Our goal here is a volume per atom of 18.867 Å³ for Hf2AlGa (Cmmm), within 0.040 Å³. We vary the biaxial strain in the (010) plane and calculate each setting with PBE in VASP. The runs are limited to -1, 0, +1 and +2 %, and nothing in between.

Our first try is at +2 %, and it comes out at 18.972 Å³. Right now we are too high. Here the physics helps: stretching a crystal usually gives it more volume. That points us to 0 %, which gives 18.622 Å³. The linear estimate from the last two runs puts the target at about +1.4 %. So we go to +1 %, the nearest setting we have, which gives 18.783 Å³. No setting does the job. The neighbours +1 % and +2 % bracket 18.867 Å³, but both miss the tolerance. Of the two, +1 % gets nearest, with 18.783 Å³. Interpolating linearly between them, we would hit 18.867 Å³ at about +1.4 %.